One candidate at a time, PBEsol calculations in VASP 6.6.1 give the effective electron mass of 12 crystals that contain vanadium until one reaches 0.9 mₑ, within 0.1 mₑ. The band gap of every candidate is known from earlier calculations and listed below.

| candidate | structure | band gap (eV) |
|---|---|---|
| V2GaBiO8 | P-1 | 1.70 |
| V2Te2O9 | Fdd2 | 2.09 |
| LaV2InO8 | I-4m2 | 2.33 |
| TaVAl2O8 | P2 | 1.70 |
| Cs2LiVS4 | Fddd | 1.57 |
| VCdBiO6 | P-1 | 0.79 |
| YVO4 | I4_1/amd | 2.88 |
| LuYV2O8 | I-4 | 2.61 |
| VCoSn | half-Heusler | 0.65 |
| Ca3V2O8 | C2/m | 3.39 |
| V2Cd2O7 | Fd-3m | 1.45 |
| VBO4 | I-4 | 2.90 |

The choice rests on earlier results for crystals that contain vanadium. There, the effective electron mass is mostly larger where the band gap is larger.

A first run on LuYV2O8 returns an effective electron mass of 2.5 mₑ.

Above target, so V2Te2O9 is chosen for its smaller band gap of 2.09 eV. It yields 8.6 mₑ.

Against the tendency, V2Te2O9 landed further from the target. Clearly band gap alone does not decide. To bring the value down, the next candidate has a smaller band gap: VCoSn (0.65 eV). It returns 0.4 mₑ.

Linear estimate from the last two results: a band gap near 0.74 eV. Of the remaining candidates, VCdBiO6, at 0.79 eV, comes nearest. Result: 0.9 mₑ.

The search ends here, after four runs. This crystal is the one sought.